The task is to find a crystal with a maximum zone-centre phonon frequency without LO shift of 815.7 cm⁻¹, within 10.0 cm⁻¹, among 8 crystals of space group R3m that contain oxygen. The maximum zone-centre phonon frequency without LO shift of each candidate is computed separately with SevenNet-l3i5+D3(BJ) in SevenNet 0.13.0.

The mean atomic mass is already known for each candidate:

| candidate | mean atomic mass (u) |
|---|---|
| ZnInTlO4 | 64 |
| BaCaSO | 56 |
| LuScO3 | 54 |
| AlAsO3 | 30 |
| BaMgTi2O6 | 35 |
| MgCd4O5 | 55 |
| BaCaTi2O6 | 37 |
| AlInCdO4 | 45 |

The choice is guided by a trend seen in earlier results for crystals of space group R3m that contain oxygen: a higher mean atomic mass mostly comes with a lower maximum zone-centre phonon frequency without LO shift.

1. The first run concerns AlInCdO4 and gives 669.2 cm⁻¹.
2. The result is below target, so a lower mean atomic mass is called for. BaMgTi2O6 has 35 u and comes out at 815.0 cm⁻¹.

This is the required crystal. The search took two runs.